Which of 9 crystals that contain aluminium had a longitudinal speed of sound of 7.369 km/s, within 0.100 km/s? To find out, we calculated the longitudinal speed of sound of one candidate at a time, using SevenNet-l3i5 in SevenNet 0.13.0.

For every candidate, the mean atomic mass was known in advance. It is given in the table below.

| candidate | mean atomic mass (u) |
|---|---|
| CdAl2O4 (Imma) | 32.91 |
| ScAlInN3 (C2/m) | 38.13 |
| LuAl2 (cubic Laves) | 76.31 |
| AlCuO2 (R-3m) | 30.63 |
| ZnAlAu (half-Heusler) | 96.44 |
| LiAlO2 (R-3m) | 16.48 |
| Al5CoCu (Cm) | 36.77 |
| Al6CoNi3Ru2 (Cmmm) | 49.92 |
| Al2RuBiO6 (R3) | 46.00 |

Our choice was guided by earlier results for crystals that contain aluminium. In those, a higher mean atomic mass had mostly come with a lower longitudinal speed of sound.

1. We began with Al6CoNi3Ru2 and obtained a longitudinal speed of sound of 6.370 km/s.
2. Too low. We moved to a crystal with a lower mean atomic mass and chose Al5CoCu, at 36.77 u. Its result was 6.180 km/s.
3. With Al5CoCu the value went the wrong way, even though the rule of thumb said otherwise. The mean atomic mass was clearly not the only factor. We kept searching. We were below the target. Following the rule of thumb, we tried LiAlO2, whose mean atomic mass of 16.48 u is lower. The result was 8.919 km/s.
4. Using a linear estimate from the last two results, we expected the target at a mean atomic mass of about 27.96 u. Among the remaining candidates, AlCuO2 was nearest, at 30.63 u. It gave 7.340 km/s.

This was the crystal we had been looking for, so the search stopped here.